## Finding the share of Ni replaced by Co that gives Ni3AuSn4 (P2/m) a chosen formation energy

What share of Ni replaced by Co gives Ni3AuSn4 (P2/m) a formation energy of -0.19 eV/atom, within 0.01 eV/atom? PET-OMat-S calculations in UPET 0.3.1 provide the answer. Calculations are available only at 0, 33.3, 66.7 and 100 %.

The first result, at 66.7 %, is -0.12 eV/atom. The result lies above the target, and one run cannot tell which way to move. Trying 33.3 % gives -0.18 eV/atom. The result is within the tolerance, and no further run is needed.